# Adjustment of biaxial strain in the (100) plane to reach a specified density for WMo3N2 (Imm2)

The biaxial strain in the (100) plane at which the density of WMo3N2 (Imm2) reaches 11.479 g/cm³, within 0.030 g/cm³, is determined from PET-OMat-S calculations performed with UPET 0.3.1. The search was confined to the discrete settings -1.6, -0.8, 0, +0.8 and +1.6 %.

An initial run at −0.8 % yields 11.426 g/cm³.
The current value was too low. Given that stretching a crystal usually lowers its density, a run at −1.6 % was carried out, and 11.567 g/cm³ was found.
No setting meets the tolerance. The neighbouring settings −1.6 % and −0.8 % give results either side of the target of 11.479 g/cm³, but neither lies close enough. The nearer is −0.8 %, with 11.426 g/cm³, and a straight line between the two results reaches 11.479 g/cm³ at about −1.10 %.